**Finding a crystal with a given density among crystals of two elements**

We have 13 crystals of two elements and want the one with a density of 8.80 g/cm³, allowing 0.20 g/cm³. The density is calculated with PBE+D3(BJ) in VASP 6.6.1 for one candidate at a time. Before starting, here is the mean atomic mass of every candidate:

```
candidate    structure  mean atomic mass (u)
MgCl2             Pmma                    32
P2Se3             C2/m                    60
BiP           wurtzite                   120
GaCl              R-3m                    53
SrO          rock salt                    52
AsP2              C2/m                    46
TeSe11              C2                    83
SnSe2             Ibam                    92
BiSe         NiAs type                   144
SbP2            P2_1/m                    61
LiIn2        CdI2 type                    79
BeO        zinc blende                    13
InN        zinc blende                    64
```

Earlier results tell us something useful here: among crystals of two elements, the density is mostly higher when the mean atomic mass is higher. The choice of candidates follows this trend. First we calculate SrO and obtain 5.01 g/cm³. The value is too low, so we choose BiP, which has a higher mean atomic mass of 120 u. The calculation gives 6.51 g/cm³. That is too low, so the next candidate should have a higher mean atomic mass: BiSe, with 144 u. It gives 8.93 g/cm³. That meets the target of 8.80 g/cm³ within the tolerance, so this is the crystal we wanted.